Setting the volume per atom of ZnNi (P4/mmm) by biaxial strain in the (001) plane

The target is a volume per atom of 11.98 Å³ for ZnNi (P4/mmm), within 0.01 Å³. To find the biaxial strain in the (001) plane that gives it, runs with PBE in VASP were made. Runs are restricted to -2.4, -1.6, -0.8 and 0 %, and no intermediate settings can be computed.

Starting at 0 %, the calculation yields 12.10 Å³. So far the value is too high. Since stretching a crystal usually gives it more volume, the next setting lies on the side that corrects this, and −1.6 % gives 12.00 Å³. Still short of the target after a step in the right direction, the search moves on to −2.4 %, which gives 11.95 Å³. Neither −2.4 % nor −1.6 % comes within the tolerance, although their results enclose 11.98 Å³ and no setting lies between them. Of the two, −1.6 % is closer, with 12.00 Å³. Interpolating linearly gives about −1.92 % as the point where 11.98 Å³ would be reached.